# Setting the share of Na replaced by Ag so that Na3P (ReO3 type) has the required mean nearest-neighbour distance

Find the share of Na replaced by Ag that brings the mean nearest-neighbour distance of Na3P (ReO3 type) to 2.43 Å within 0.01 Å. Calculations use r2SCAN in the unnamed code. The available settings are 0, 22.2, 55.6, 77.8 and 100 %. Runs cannot be performed anywhere else.

We start at 100 % and obtain 2.39 Å. Since the first run was already at an end of the range and came out too low, all remaining settings lie on one side. 77.8 % is next and gives 2.45 Å. The search ends without a match. Settings 77.8 % and 100 % sit next to each other and bracket 2.43 Å, but both miss the tolerance. Of the two, 77.8 % comes closest with 2.45 Å. Interpolating linearly gives an estimate of about 85 % for the target.